# A target band gap among crystals that contain scandium

Among 12 crystals that contain scandium, we look for one with a band gap of 1.431 eV, to within 0.200 eV. Calculations use PBEsol in VASP, one candidate per run. The crystal structures had been relaxed with PBE before these calculations.

Here are the candidates with their known mean atomic masses:

```json
[
  {"candidate": "ScNb2AlPb4O12 (Amm2)", "mean atomic mass (u)": 64},
  {"candidate": "LuScAlGaO6 (R3)", "mean atomic mass (u)": 41},
  {"candidate": "ScGaO3 (C2/m)", "mean atomic mass (u)": 33},
  {"candidate": "LuScS3 (R-3c)", "mean atomic mass (u)": 63},
  {"candidate": "Sc2Zn2CdO6 (R3m)", "mean atomic mass (u)": 39},
  {"candidate": "Sc2NiSe4 (spinel)", "mean atomic mass (u)": 66},
  {"candidate": "Sc4Ti3O12 (R-3)", "mean atomic mass (u)": 27},
  {"candidate": "ScAlP2 (R3m)", "mean atomic mass (u)": 33},
  {"candidate": "ScTi4Ta (F-43m)", "mean atomic mass (u)": 70},
  {"candidate": "Sc2GeTe3Se (Imm2)", "mean atomic mass (u)": 89},
  {"candidate": "ScSb3Te2Se (R3m)", "mean atomic mass (u)": 106},
  {"candidate": "YScO3 (P3m1)", "mean atomic mass (u)": 36}
]
```

We choose candidates with one rule in mind: in earlier results for crystals that contain scandium, those with a higher mean atomic mass mostly had a smaller band gap.

For Sc4Ti3O12, the first crystal calculated, the band gap is 2.568 eV. The last value is too high. A higher mean atomic mass points to LuScAlGaO6, at 41 u, which gives 4.186 eV. With LuScAlGaO6, the value moved the wrong way despite the guide, which shows that the mean atomic mass does not decide everything. We carry on. Since the result exceeds the target, the next candidate should have a higher mean atomic mass. This is Sc2GeTe3Se (89 u), which gives 0.271 eV. Following a straight line through the last two points, we look for a mean atomic mass near 75 u. That leads to ScTi4Ta (70 u), with a result of 0.000 eV. ScTi4Ta does not follow the rule of thumb: its result lies further from the target. Other things besides the mean atomic mass matter, and the search continues. Because the result is too low, LuScS3 is calculated next. Its mean atomic mass of 63 u is lower, and it yields 1.577 eV. This crystal meets the target, and the search ends after five runs.